The strain normal to the plane of AlSb (wurtzite) depends on the biaxial strain in the (11-20) plane. We look for the biaxial strain in the (11-20) plane that gives 0.923 %, within 0.100 %. For this we run SevenNet-l3i5 calculations in SevenNet 0.13.0. The runs are limited to -1, -0.5, +0.5 and +1 %.

We begin with +0.5 %. This gives -0.480 %.

Our value is too low. It is known that a crystal that is stretched in a plane usually gets thinner across it. This points to -1 % as the next setting. With -1 %, the value is 0.976 %.

The result agrees with 0.923 % within the tolerance. The search ends after two runs.

The runs can be interpolated. Exactly 0.923 % then corresponds to about -0.945 %.